# The thickness of a film with (101) faces at which FeNi (P4/mmm) reaches a chosen mean nearest-neighbour distance

At which thickness of a film with (101) faces does the mean nearest-neighbour distance of FeNi (P4/mmm) reach 2.475 Å, within 0.003 Å? To answer this I ran calculations with MACE-MPA-0 in MACE 0.3.16. Please keep in mind that the runs are restricted to 4.1, 8.2, 12.3 and 16.5 Å.

At 12.3 Å, the first calculation gave 2.482 Å. The result is too high, but a single run cannot indicate the direction. A second run at 4.1 Å gave 2.434 Å. The target therefore lies between the results at 4.1 Å and 12.3 Å, so the next run was at 8.2 Å, between the two. It gave 2.475 Å. As this is within the tolerance, no further runs were needed. The search took three runs in total.